Search over thickness of a film with (100) faces for the work function of Sc4AlN5 (C2/m)

Goal: find the thickness of a film with (100) faces at which the work function of Sc4AlN5 (C2/m) reaches 3.243 eV, within 0.008 eV. Calculations with PBEsol in Quantum ESPRESSO. We can compute at 4.5, 9, 13.5 and 18 Å, and at no setting in between.

First run at 9 Å gives 3.411 eV. The value is above target. To find the direction, a second run at 13.5 Å gives 3.266 eV. The last step helped but fell short. Going on to 18 Å gives 3.245 eV. That meets the target of 3.243 eV within tolerance. Search closed after three runs.

For reference, the full sequence of runs is collected in the following table.

| thickness (Å) | work function (eV) |
|---|---|
| 9 | 3.411 |
| 13.5 | 3.266 |
| 18 | 3.245 |